# Selecting from crystals that contain gallium by band gap

Which of 10 crystals that contain gallium has a band gap of 0.831 eV within 0.070 eV? Band gap is calculated one candidate at a time with optB88-vdW in VASP 6.6.1.

Each candidate's mean nearest-neighbour distance is already known from earlier calculations:

| candidate | structure | mean nearest-neighbour distance (Å) |
|---|---|---|
| GaAlN2 | R-3m | 2.0663 |
| Ca2GaSbO6 | P4/mmm | 2.0760 |
| AlGaIn2As2P2 | Fmm2 | 2.4739 |
| Ga2CdO4 | spinel | 2.0504 |
| GaAlAs2 | P-4m2 | 2.4796 |
| Ga4PN3 | P-43m | 2.0529 |
| GaSe | R3m | 2.4787 |
| Ga2TeS | P4/mmm | 2.8236 |
| AlGa2AsP2 | I-4m2 | 2.4039 |
| ScGaSb2 | R-3m | 2.9462 |

Among crystals that contain gallium, those with a larger mean nearest-neighbour distance have mostly had a smaller band gap in earlier results, which guides the search. Candidate 1 is GaAlN2, with a band gap of 2.171 eV. Above the target, so a larger mean nearest-neighbour distance is tried next. Ga2TeS, at 2.8236 Å, gives 0.000 eV. A straight line through the last two results puts the target at a mean nearest-neighbour distance of about 2.5337 Å. Nearest among those left is GaAlAs2 (2.4796 Å), giving 0.788 eV. This crystal is the one looked for, and the search ends here.